# Finding the thickness of a hydrogen-capped film with (100) faces at which SiSn (Pmma) reaches a target minimum direct gap

At which thickness of a hydrogen-capped film with (100) faces does the minimum direct gap of SiSn (Pmma) come to 1.119 eV, within 0.050 eV? This was determined from LDA calculations in SIESTA 5.4.2. Within this study, runs can be made at 4.1, 8.3, 12.4 and 16.6 Å and at no other setting.

Starting from 16.6 Å, we obtain 0.893 eV. 12.4 Å was tried next, because the first run, made at the end of the range of settings, gave a value that was too low and left candidates on one side only. It gave 0.952 eV.

Continuing beyond the previous setting to 4.1 Å gives 1.950 eV. Bracketed between 4.1 Å and 12.4 Å, the target was approached with a run at 8.3 Å, which gives 1.136 eV. The result agrees with the target of 1.119 eV within the tolerance, so the search stopped here.